Which of 12 crystals of three elements has a longitudinal speed of sound of 6.92 km/s, within 0.10 km/s? The longitudinal speed of sound is calculated with PET-OMAD-S in UPET, one candidate at a time.

The table lists the mean nearest-neighbour distance of every candidate, taken from earlier calculations.

| candidate | structure | mean nearest-neighbour distance (Å) |
|---|---|---|
| Ca4As2O | I4/mmm | 2.55 |
| TaInC2 | P6_3mc | 2.06 |
| Ge7Sn3C2 | Cm | 2.28 |
| CdCu2Ag | P4/mmm | 2.72 |
| GaRu2P | P2_1 | 2.33 |
| LaPd2Pb | P4/mmm | 3.05 |
| Li6MgZn | P4/mmm | 2.81 |
| YInN2 | P4/nmm | 2.27 |
| Li2GaIr | F-43m | 2.56 |
| Al3PN2 | P3m1 | 1.97 |
| Li7SbO6 | R3 | 1.92 |
| Al4AsP3 | P-43m | 2.38 |

The choice of the next candidate follows a trend from earlier results for crystals of three elements: where the mean nearest-neighbour distance is larger, the longitudinal speed of sound is mostly lower.

The calculation for Li7SbO6 comes first and yields 7.10 km/s. Since the value is above the target, the search moves to a larger mean nearest-neighbour distance. Al3PN2, at 1.97 Å, yields 8.83 km/s. Al3PN2 moved the value away from the target. The mean nearest-neighbour distance is therefore not the only factor, and the search continues. Since the value is above the target, the search moves to a larger mean nearest-neighbour distance. Al4AsP3, at 2.38 Å, yields 6.98 km/s. This matches 6.92 km/s within the tolerance. The search ends here.